Using r2SCAN in VASP 6.6.1, we vary the pressure for HfTi2Pb3O9 (Cmmm) until its volume per atom comes to 12.661 Å³, within 0.030 Å³. Keep in mind that runs can be done only at 0, 2, 4, 6 and 8 GPa.

Starting at 4 GPa, we get 12.582 Å³.

Because pressure lowers the volume per atom, a value that is too low calls for 2 GPa next. This run gives 12.714 Å³.

No setting meets the target of 12.661 Å³. The neighbouring settings 2 GPa and 4 GPa give results on either side of it, but neither falls within the tolerance. The closer one is 2 GPa, with 12.714 Å³. A straight line between the two results reaches the target at about 2.8 GPa.